Question: which biaxial strain in the (0001) plane brings the volume per atom of MgGeN2 (P3m1) to 11.992 Å³, within 0.020 Å³? We use r2SCAN+D3(BJ) calculations in VASP to find out. Only the settings -0.75, 0, +0.75 and +1.5 % can be used for the runs.

The search starts at 0 %, with a result of 11.865 Å³.

The current value is too low. Because stretching a crystal usually gives it more volume, the next setting is +0.75 %. This run gives 11.999 Å³.

We are close enough to 11.992 Å³ now, so we stop. In total we made two runs.